The question is which of 10 films with (100) faces has a net spin moment per atom of 2.046 μB, within 0.070 μB. The net spin moment per atom is calculated for one candidate at a time with PBE in the unnamed code. For each candidate, the density of states near the Fermi level is already known from earlier calculations:

| candidate | crystal structure | film | DOS within 0.2 eV of the Fermi level (states/eV per atom) |
|---|---|---|---|
| MnFeGe4(100) | I422 | 5.9 Å | 0.631 |
| AlFe6AsN2(100) | I-42m | 5.2 Å | 0.975 |
| Mn2AlSb(100) | P2_1 | 4.9 Å | 0.786 |
| Mn3Fe3Ge8Pb4(100) | – | 9 Å, Pb at the surface | 0.764 |
| CrCoSi2(100) | P2_1 | 4.6 Å | 0.915 |
| Fe2Co5(100) | C2/m | 7.9 Å | 1.194 |
| Fe7Ru2C3(100) | – | 8 Å, Ru at the surface | 0.918 |
| La2NiS4(100) | I4/mmm | 4.7 Å | 0.654 |
| CaMn5S6(100) | C2/m | 16.6 Å | 0.426 |
| TiRuO4(100) | Cmmm | 6.5 Å | 0.419 |

For films with (100) faces, earlier results point to a link: a higher density of states near the Fermi level usually comes with a larger net spin moment per atom. The search uses this as a guide.

Starting with La2NiS4(100), the calculation gives 0.068 μB. Too low. Next comes Fe2Co5(100), whose density of states near the Fermi level is higher, at 1.194 states/eV per atom, and its result is 2.023 μB. Its value matches the target of 2.046 μB within the tolerance, so the search ends here.